Which of 8 crystals that contain lithium has a density of 2.24 g/cm³, within 0.10 g/cm³? To find out, I calculated the density for one candidate at a time. I used PBE in CP2K.

For all candidates, the mean atomic mass is already available. The following table lists it.

| candidate | structure | mean atomic mass (u) |
|---|---|---|
| LiVO3 | C2/c | 21.2 |
| Li4Au | R-3m | 44.9 |
| LiNiSe2S2 | P2/m | 47.9 |
| Li3In | I4/mmm | 33.9 |
| LiAu | CsCl type | 102.0 |
| CsLi3O2 | P-3m1 | 31.0 |
| LiNbN2 | R-3m | 32.0 |
| LiY3TeSeS3 | P-6 | 64.0 |

The choice of candidate follows earlier results. For crystals that contain lithium, the mean atomic mass and the density mostly rise together. The first crystal to be calculated is LiNiSe2S2. It gives 4.35 g/cm³. The value lies above the target. A crystal with a lower mean atomic mass is therefore next. This is CsLi3O2, at 31.0 u. The result is 2.23 g/cm³. The target of 2.24 g/cm³ is met within the tolerance. The search over crystals took two runs.